Which of 10 films that contain indium has a surface energy of 1.3 J/m², within 0.1 J/m²? The surface energy is calculated with MACE-MPA-0 in MACE 0.3.16, one candidate at a time. The table below lists the mean nearest-neighbour distance for each candidate, taken from earlier calculations.

\begin{tabular}{lrrr}
\hline
candidate & crystal structure & film & mean nearest-neighbour distance (Å) \\
\hline
AlGaIn2Sb4(11-20) & R3m & 9.1 Å & 2.7321 \\
Sc2In(11-20) & P6\_3/mmc & 5.0 Å & 3.0243 \\
Na2Li4InSb(10-10) & R-3m & 6.9 Å & 2.8740 \\
InSn(10-10) & NiAs type & 15.9 Å & 3.0547 \\
Al4InSbAs4(010) & Imm2 & 8.2 Å & 2.5022 \\
AlGaInAs3(10-10) & P6\_3mc & 7.1 Å & 2.4969 \\
InCuTe2(110) & I-42d & 4.4 Å & 2.6019 \\
Ti2InN3(10-10) & P-3m1 & 5.3 Å & 1.9009 \\
Ga2InP3(010) & Imm2 & 5.9 Å & 2.3812 \\
InTe(10-10) & NiAs type & 7.5 Å & 3.0759 \\
\hline
\end{tabular}

Since earlier results for films that contain indium show the surface energy mostly falling as the mean nearest-neighbour distance rises, we choose candidates with this in mind. Our first choice is Na2Li4InSb(10-10), which gives 0.5 J/m². The result is below the target. The next candidate should have a smaller mean nearest-neighbour distance, so we take Ga2InP3(010) (2.3812 Å) and obtain 0.7 J/m². Since the value is too low, we look for a smaller mean nearest-neighbour distance. Ti2InN3(10-10), at 1.9009 Å, gives 1.3 J/m². The result fits the target of 1.3 J/m², so this is the crystal we wanted. In all, the search took three runs.